**Screening crystals of space group I4/mmm for a specified maximum zone-centre phonon frequency without LO shift**

Candidates: 14 crystals of space group I4/mmm. Target: a maximum zone-centre phonon frequency without LO shift of 188.3 cm⁻¹, within 20.0 cm⁻¹. Method PET-MAD-S 1.6, code UPET, one candidate per run.

Candidates and their volume per atom, from prior calculations:

```
candidate  volume per atom (Å³)
SrNi2As2                 18.068
Ru3W2                    14.620
ZrNb3N4                  11.139
Hf4NbN5                  11.492
Y2Sc3N5                  12.785
Nb2VCN2                  10.460
Cd2PbF6                  14.315
Ta2V3CN4                  9.613
Pb5Te4S                  33.502
ZrGa3                    17.091
Ti3MoC4                  10.176
TaW6                     16.193
HfTi2N3                  10.385
LiHfGe                   17.246
```

In earlier results for crystals of space group I4/mmm, the maximum zone-centre phonon frequency without LO shift is mostly lower when the volume per atom is larger. This is used to choose the next candidate. First calculated: Cd2PbF6, at 382.1 cm⁻¹. Too high. The next choice is LiHfGe, whose volume per atom is larger at 17.246 Å³. It yields 428.4 cm⁻¹. The result for LiHfGe lies further from the target, although the volume per atom suggested otherwise. The search continues with this in mind. Since the value is above the target, a candidate with a larger volume per atom follows: SrNi2As2, at 18.068 Å³. Result: 239.5 cm⁻¹. The result exceeds the target. Next is a crystal with a larger volume per atom, Pb5Te4S (33.502 Å³), which gives 177.7 cm⁻¹. It matches the target of 188.3 cm⁻¹. Search complete after four runs.